# Selecting among crystals that contain lead by their band gaps

The aim is to find, among 9 crystals that contain lead, one with a band gap of 1.96 eV to within 0.08 eV. I compute the band gap for one candidate at a time using AM05 in ABINIT. The structures used here had been relaxed beforehand with PBE, a different method.

The following table lists the mean atomic mass of all candidates, which is known beforehand.

```
candidate         structure  mean atomic mass (u)
HfTiPb2O6            P4/mmm                  73.7
PbSbAsO6               P312                  55.5
NaPb                 P4/mmm                 115.1
TiSnPb2O6            P4/mmm                  67.7
PbAs2O6               P-31m                  50.3
ZnPb2Te2S              P3m1                 127.8
PbTiO3     cubic perovskite                  60.6
Pb2SeS                  R3m                 131.4
Mo6PbS8                 R-3                  69.3
```

Earlier results for crystals that contain lead show that those with a higher mean atomic mass mostly have a smaller band gap. I use this trend to guide the choice of the next candidate. I begin with HfTiPb2O6 and find a band gap of 1.70 eV. With the result below the target, I move to PbTiO3, whose mean atomic mass of 60.6 u is lower. The calculation gives 1.66 eV. The value for PbTiO3 runs against the expected trend, so I cannot rely on the mean atomic mass alone. Since the value is too low, the next candidate should have a lower mean atomic mass. I take PbAs2O6 (50.3 u), which yields 2.12 eV. The last two results, joined by a straight line, place the target at a mean atomic mass of roughly 53.9 u. I take PbSbAsO6, whose mean atomic mass of 55.5 u is closest, and obtain 1.96 eV. This crystal is the one sought, as its value is close enough to 1.96 eV to meet the tolerance.